We seek the strain along [001] under uniaxial stress at which the density of AlGaIn4N6 (Cm) reaches 6.405 g/cm³ within 0.004 g/cm³, using calculations with PBEsol in Quantum ESPRESSO. The accessible settings are limited to -2, -1, 0, +1 and +2 %.

We start at 0 %, which gives 6.383 g/cm³. The value so far is too low. Since stretching a crystal usually lowers its density, the next setting is −2 %, which gives 6.426 g/cm³. A straight line through the last two runs reaches the target at about −1.0 %. The nearest available setting, −1 %, gives 6.404 g/cm³. The target of 6.405 g/cm³ is thus met within tolerance, after three runs.